Search for the pressure that gives YTaO4 (P-4m2) a target change in volume per atom

At which pressure does YTaO4 (P-4m2) have a change in volume per atom of -2.6 %? A deviation of up to 0.2 % is accepted. The search uses PBEsol calculations run in ABINIT. The set of accessible settings is limited to 2.5, 5, 7.5 and 10 GPa.

The first setting is 2.5 GPa. It yields -1.3 %.

Step one took the extreme setting. The value came out too high. This leaves settings on a single side. 5 GPa is chosen next. The result is -2.5 %. The condition is fulfilled. No further runs are needed.